I searched for the pressure that gave AlSb (zinc blende) a density of 4.264 g/cm³ within 0.009 g/cm³, calculating each setting with PET-OMAD-S in UPET. The set of settings open to calculation was 0, 0.5, 1 and 2 GPa, and nothing else.

My first run was at 0.5 GPa. It gave 4.282 g/cm³.

The result so far was too high, and pressure raises the density. That pointed to 0 GPa as the next setting, which gave 4.236 g/cm³.

I stopped once it was clear that no setting would work. 0 GPa and 0.5 GPa are neighbours, and their results enclosed 4.264 g/cm³, but neither came within the tolerance. A straight line through the two results crosses the target at about 0.30 GPa. The closest actual result was 4.282 g/cm³, for 0.5 GPa.